At which biaxial strain in the (010) plane does ZrTiN2 (Cmmm) have a mean nearest-neighbour distance of 2.1746 Å, to within 0.0010 Å? We address this with PET-MAD-S 1.6 calculations in UPET 0.3.1. Only the settings -1, -0.5, 0, +0.5 and +1 % were available for the runs.

The first run, at 0 %, gives 2.1693 Å. The value obtained so far is too low. Since stretching a crystal usually moves its atoms apart, the search moves to +0.5 %. This run gives 2.1739 Å. The run at +0.5 % gives 2.1739 Å, which is close enough to 2.1746 Å. This concludes the search.